## The share of Cd replaced by Zn at which CdO (P6_3/mmc) reaches a target density

Which share of Cd replaced by Zn yields a density of 6.876 g/cm³ (within 0.050 g/cm³) for CdO (P6_3/mmc)? We answer with PBEsol calculations in the unnamed plane-wave code. Runs are possible at 0, 16.7, 50, 83.3 and 100 %, and at no other setting.

At 0 %, the first calculation yields 7.032 g/cm³. The run at the extreme setting returns a value above the target. This leaves settings on one side only, and the next candidate there is 50 %. It yields 6.484 g/cm³. A straight line through the last two runs reaches the target at about 14 %. The nearest available setting, 16.7 %, gives 6.890 g/cm³. We accept this result, since it falls within the tolerance around the target 6.876 g/cm³. The search ends after three runs.